Calculations with LAK in VASP are used to establish the biaxial strain in the (001) plane that gives SiGe (Pmma) a band gap of 0.873 eV, to within 0.006 eV. No settings other than -1.5, -1, -0.5 and 0 % are available for runs.

A first calculation is made at 0 %, with the result 0.885 eV. The first run was made at an extreme of the available settings, and the value obtained was too high. Only the settings on one side therefore remain, and -0.5 % is taken next. It gives 0.870 eV. With this result inside the tolerance, the search is complete after two runs.